A search over the share of In replaced by Al for a target density of GaIn3N4 (Pm)

We seek the share of In replaced by Al at which GaIn3N4 (Pm) has a density of 5.3 g/cm³. A deviation of 0.1 g/cm³ is accepted. The density is calculated with LDA, using CP2K. The choice of setting is limited. A run can be made at 0, 33.3, 66.7 and 100 % only.

The first run, at 0 %, gives 6.9 g/cm³.

The value from the first run is too high. That run used the outermost setting, so nothing lies further in that direction. We therefore turn to 66.7 %, and obtain 5.3 g/cm³.

The target of 5.3 g/cm³ is thus met. The search required two runs.